# On the strain along [0001] under uniaxial stress at which Ni3Sn2S2 (R-3m) attains a set mean nearest-neighbour distance

The strain along [0001] under uniaxial stress is to be found at which Ni3Sn2S2 (R-3m) has a mean nearest-neighbour distance of 2.2924 Å, within 0.0010 Å. Calculations are done with LDA in CP2K. Runs are restricted to the settings -2.4, -1.2, 0, +1.2 and +2.4 %.

First, 0 % is tried, giving 2.2954 Å. So far the result is too high. It is known that stretching a crystal usually moves its atoms apart. The next setting was therefore -2.4 %, which gave 2.2857 Å.

A linear estimate from the last two runs puts the target near -0.7 %. The closest setting available is -1.2 %, which gives 2.2905 Å. The search ends without a match. Between -1.2 % and 0 %, which are adjacent settings, the target of 2.2924 Å is crossed, but neither result is within the tolerance. Closest: -1.2 %, giving 2.2905 Å. By linear interpolation, the target would be reached at about -0.7 %.